Finding a wanted maximum zone-centre phonon frequency without LO shift among crystals of space group R3m that contain phosphorus

The question is which of 12 crystals of space group R3m that contain phosphorus has a maximum zone-centre phonon frequency without LO shift of 349.73 cm⁻¹, within 4.00 cm⁻¹. I calculated the maximum zone-centre phonon frequency without LO shift for one candidate at a time, with GFN1-xTB in tblite. Earlier calculations give the volume per atom of each candidate. Here they are:

```
candidate   volume per atom (Å³)
Al4SbP3                    22.36
In7As6P                    27.86
In8As5P3                   27.46
In5As2P3                   27.12
Ga4SbAsP4                  23.65
AlInP2                     23.79
Al5As4P                    21.58
Al7AsP6                    21.48
In5AsP4                    26.86
Al4AsP3                    21.51
Ga4SbAsP2                  24.36
AlIn2As2P5                 21.96
```

Earlier results for crystals of space group R3m that contain phosphorus show that those with a larger volume per atom mostly have a lower maximum zone-centre phonon frequency without LO shift. I used that to choose among the candidates.

1. Al7AsP6 came first. Its maximum zone-centre phonon frequency without LO shift is 430.82 cm⁻¹.
2. The value is too high. Next came In5AsP4, with a larger volume per atom of 26.86 Å³. That gives 349.21 cm⁻¹.

So this is the crystal that meets 349.73 cm⁻¹.